### Finding a crystal with a chosen density among crystals that contain palladium

The question in this section is which of 11 crystals that contain palladium has a density of 18.93 g/cm³, to within 0.20 g/cm³. The density was calculated one candidate at a time with r2SCAN in VASP. The following table lists the known mean atomic mass of each candidate.

```
candidate     structure  mean atomic mass (u)
Ba2PdPbO4        I4/mmm                  81.5
Pd3Pt2IrGe3          Pm                 124.4
Cs2PdAs2           Cmcm                 104.4
CoPdSn2           P-3m1                 100.7
InPd2          P6_3/mmc                 109.2
AlPd3            I4/mcm                  86.6
Zr3Pd5           P4/mmm                 100.7
PdWGe            P4/nmm                 121.0
Pd2PbO3            Cmmm                  78.0
PdPt3        Cu3Au type                 172.9
Au2Pd10SeS       I4/mmm                 112.1
```

In earlier results for crystals that contain palladium, the mean atomic mass and the density mostly rise together, with a higher mean atomic mass going with a higher density, and this guided the choice.

I began with PdWGe, which gives 12.49 g/cm³.

The result falls short of the target, so PdPt3 was chosen for its higher mean atomic mass (172.9 u). It gives 18.89 g/cm³.

This is within the tolerance, so this crystal is the one that was being looked for.